The question is which of 11 crystals that contain germanium reaches a minimum direct gap of 3.039 eV, with a tolerance of 0.100 eV. PBEsol calculations in VASP test one candidate at a time.

Each candidate's mean nearest-neighbour distance is known from earlier calculations and appears in the following table.

| candidate | mean nearest-neighbour distance (Å) |
|---|---|
| Si5Ge (P-6m2) | 2.361 |
| Hf2SiGeO8 (Cmmm) | 1.871 |
| Hf4PdPt3Ge4 (P-43m) | 2.630 |
| HfGe3O8 (P-42m) | 1.837 |
| HfGe3O8 (Pm) | 1.810 |
| ZrGe2N4 (R3m) | 1.973 |
| K2BaGeO4 (I-4) | 2.104 |
| In2GeSnO6 (R3) | 2.004 |
| Hf2Ge3SnO9 (P3m1) | 2.000 |
| KAlGeO4 (P31c) | 1.916 |
| ZnGe2O3 (C2/m) | 2.001 |

Among crystals that contain germanium, a larger mean nearest-neighbour distance mostly goes with a smaller minimum direct gap, according to earlier results. The choice of candidate follows this. First up is KAlGeO4, with a result of 3.800 eV. The result is too high. Next is K2BaGeO4, whose mean nearest-neighbour distance is larger at 2.104 Å, and it gives 2.980 eV. This crystal meets the target within the tolerance, which ends the search.